At which biaxial strain in the (010) plane does the mean nearest-neighbour distance of Na2CdSnSe4 (C2/m) reach 2.777 Å, within 0.002 Å? Calculations with PET-OMAD-S in UPET answer this. We can run at -2.25, -1.5, -0.75 and 0 % and at no other setting.

The first run, at -2.25 %, gives 2.752 Å. So far the result is too low, and stretching a crystal usually moves its atoms apart. The search therefore moves to -1.5 %, with 2.765 Å. From a straight line through the last two runs, the estimate is -0.81 %. The run at -0.75 %, nearest to it, gives 2.776 Å. That is within tolerance, so no further run is needed. The search took three runs.